CsSnBr3 (Pnma): share of Br replaced by Cl required for a target mean nearest-neighbour distance

We seek the share of Br replaced by Cl at which the mean nearest-neighbour distance of CsSnBr3 (Pnma) reaches 3.096 Å within 0.008 Å, using calculations with rev-vdW-DF2 in CP2K. The accessible settings are limited to 0, 16.7, 58.3, 91.7 and 100 %.

A first run at 100 % gives 2.918 Å. With the first run at an end of the range and its value too low, the remaining candidates all lie on one side. 58.3 % comes next and yields 2.986 Å. Right direction, but not far enough. The next run, at 0 %, gives 3.093 Å. The target of 3.096 Å is thus met within tolerance, after three runs.